Choice of biaxial strain in the (001) plane for a target volume per atom of BaNi2As2 (C2/m)

Target: a volume per atom of 20.90 Å³ for BaNi2As2 (C2/m), within 0.06 Å³. The biaxial strain in the (001) plane is varied, and each run is calculated with PBE in VASP 6.6.1. Results can be obtained for -2, -1, 0, +1 and +2 %, but not for intermediate or other settings.

The run at +2 % comes first and gives 21.03 Å³. Because stretching a crystal usually gives it more volume, a value that is too high points to the next setting, 0 %. It gives 20.50 Å³. With the target bracketed by 0 % and +2 %, the run at +1 % gives 20.71 Å³. The target of 20.90 Å³ lies between the results for +1 % and +2 %, which are neighbouring settings, yet neither result is within tolerance. The search ends without a match. The nearest result, 21.03 Å³, comes from +2 %. Linear interpolation places the target at about +1.6 %.